Search over share of Pd replaced by Ni for a target formation energy in CuPd2Sn (Pmmm)

For CuPd2Sn (Pmmm), runs with MACE-MPA-0 in MACE search for the share of Pd replaced by Ni that brings the formation energy to −0.1148 eV/atom, within 0.0070 eV/atom. Runs are possible only at 0, 25, 62.5, 87.5 and 100 %.

The search begins at 87.5 %, with a result of −0.1293 eV/atom. With the value below target and no direction yet known, a run at 100 % follows and yields −0.1106 eV/atom. This falls within the tolerance, so the search for −0.1148 eV/atom ends with two runs.